## Locating the wanted electron affinity among films that contain iodine

Which of 9 films that contain iodine has an electron affinity of 4.142 eV, within 0.100 eV? Candidates are calculated one at a time with r2SCAN in GPAW 26.7.0.

Each candidate's mean nearest-neighbour distance, as obtained in earlier calculations, is given here.

```
candidate,crystal structure,film,mean nearest-neighbour distance (Å)
CsI(001),–,"12 Å, Cs at the surface",3.87
Cu2HgI4(101),I-42m,10.8 Å,2.59
CsRb2I3(001),–,"12 Å, Rb at the surface",3.76
CsI3(001),Pnma,15.1 Å,3.16
Cs2IBr(110),P4/mmm,6.2 Å,3.71
NaI(110),rock salt,4.5 Å,3.04
CsAg2I3(001),–,"12 Å, Ag at the surface",3.21
InI(010),Cmcm,18.6 Å,3.21
LiI(110),rock salt,6.4 Å,2.92
```

In earlier results on films that contain iodine, mean nearest-neighbour distances and electron affinities mostly move in opposite directions, a larger mean nearest-neighbour distance going with a smaller electron affinity. The search relies on this.

The search starts with CsRb2I3(001), whose electron affinity comes out as 1.499 eV.

The result lies below the target, so the search moves to a smaller mean nearest-neighbour distance. NaI(110), at 3.04 Å, gives 1.903 eV.

Too low. A candidate with a smaller mean nearest-neighbour distance is next, Cu2HgI4(101) (2.59 Å), which gives 4.134 eV.

The search stops here, since this crystal matches 4.142 eV.